Which pressure gives TiO2 (I4_1/amd) a lattice parameter c of 9.456 Å? A deviation of up to 0.008 Å is accepted. The lattice parameter c is calculated with PET-OMAD-S in UPET 0.3.1. The choice of setting is limited to 0, 1.5, 3 and 4.5 GPa.

The first setting tried is 4.5 GPa. It yields 9.398 Å.

Current value: too low. Because pressure usually shortens the lattice parameters, we move to 1.5 GPa. Result: 9.504 Å.

By a linear estimate, the target lies at about 2.9 GPa. The closest available setting is 3 GPa, and it gives 9.452 Å.

The target is 9.456 Å, and this result lies within the tolerance. We stop here.